At what biaxial strain in the (001) plane does the minimum direct gap of BP (zinc blende) come to 4.06 eV (within 0.02 eV)? To find out, we ran HSE06 calculations in Quantum ESPRESSO. The structures used here come from an earlier relaxation with PBE. Only a fixed set of settings is available for runs, namely 0, +0.75, +1.5 and +2.25 %.

We start at +2.25 % and get 3.95 eV. The first run already used the setting at one end of the range, and the result came out too low. That leaves only the settings on one side, so the next run uses +1.5 %, which gives 4.07 eV. The target of 4.06 eV is met within the tolerance, and the search ends here.